# Screening crystals that contain arsenic for a chosen transverse speed of sound

Goal: among 10 crystals that contain arsenic, a crystal with a transverse speed of sound of 3.021 km/s (within 0.080 km/s). Each candidate was run singly with PET-OMAD-S in UPET.

For each candidate the mean nearest-neighbour distance had been calculated before. The table gives these values.

| candidate | structure | mean nearest-neighbour distance (Å) |
|---|---|---|
| Na3As2PI2 | Fmm2 | 2.734 |
| Ga3As2P | P3m1 | 2.402 |
| PdPtSbAs | P3m1 | 2.657 |
| Al3Ga3As2N4 | Cm | 2.015 |
| Al3SbAs2 | Imm2 | 2.491 |
| Al5Ga3As4P4 | Cm | 2.365 |
| Mg2Ge2SbAs2P | C2 | 2.445 |
| Al5In3Sb2As2P4 | Cm | 2.455 |
| YAsO4 | I4_1/a | 1.832 |
| BaMg2BiAs | C2/m | 2.891 |

Among crystals that contain arsenic, a larger mean nearest-neighbour distance had mostly gone with a lower transverse speed of sound in earlier results. The search was steered by this. Run 1 was on Al3Ga3As2N4. The transverse speed of sound came to 3.961 km/s. To bring the value down toward the target, a larger mean nearest-neighbour distance was tried: Al5Ga3As4P4, at 2.365 Å, which gave 3.056 km/s. The value fell within the tolerance, so the search ended with this crystal.